The aim is to identify, among 10 films with (100) faces, a crystal whose ionisation energy is 4.954 eV within 0.050 eV. Calculations with HSE06 in VASP are performed on one candidate at a time. The atomic positions and cell shapes were taken from earlier relaxations carried out with r2SCAN.

Previous calculations have established the band gap of each candidate, and these values are summarized in the table.

```
candidate	crystal structure	film	band gap (eV)
InCd2CuS4(100)	I-42m	5.6 Å	2.11
SrCaSb(100)	I4/mmm	4.8 Å	0.52
CuBiSeO(100)	P4/nmm	9.7 Å	0.71
Sn4PbTe4Se(100)	I4/mmm	4.4 Å	1.52
In2AgAsSe2(100)	I-4m2	8.5 Å	0.52
HfNbO4(100)	P-42_1m	9.6 Å	0.99
Sc2GeTe4(100)	I-4m2	5.8 Å	1.42
In2AsN(100)	Pmn2_1	3.9 Å	2.37
Ag2HgGeSe4(100)	I-42m	14.7 Å	1.13
In5Sb2As3(100)	I-4m2	8.9 Å	1.22
```

Among films with (100) faces, previous calculations indicate that a larger band gap generally accompanies a higher ionisation energy. The search is directed accordingly.

The first candidate is CuBiSeO(100), and its ionisation energy comes out at 4.725 eV.

As the result is too low, HfNbO4(100) is chosen next, its band gap of 0.99 eV being larger. It produces 4.478 eV.

The result for HfNbO4(100) moved away from the target, contrary to the rule of thumb, which shows that the band gap does not determine the outcome alone. The search continues nonetheless. Since the value falls short of the target, the search turns to a crystal with a larger band gap, namely In5Sb2As3(100) (1.22 eV). The result is 4.993 eV.

With this value the search is complete, as this crystal meets the requirement.